# Finding the pressure that gives LaCu2 (P6/mmm) a chosen c-axis product of resistivity and mean free path

We want the pressure that brings the c-axis product of resistivity and mean free path of LaCu2 (P6/mmm) to 15.864 ×10⁻¹⁶ Ω m². A deviation of up to 0.200 ×10⁻¹⁶ Ω m² is accepted. The runs use PBEsol, in Quantum ESPRESSO. The available settings are 0, 2.5, 5, 7.5 and 10 GPa. No others can be run.

A first calculation at 7.5 GPa gives 13.604 ×10⁻¹⁶ Ω m².

That is too low. A second point is needed to see the trend. At 5 GPa the value is 14.705 ×10⁻¹⁶ Ω m².

A straight line through the last two runs reaches the target at about 2.4 GPa. The nearest setting available is 2.5 GPa. It gives 15.336 ×10⁻¹⁶ Ω m².

From the last two runs, a linear estimate gives roughly 0.4 GPa. The closest setting we can use is 0 GPa. There the value is 15.832 ×10⁻¹⁶ Ω m².

That is close enough to 15.864 ×10⁻¹⁶ Ω m². The search stops after four runs.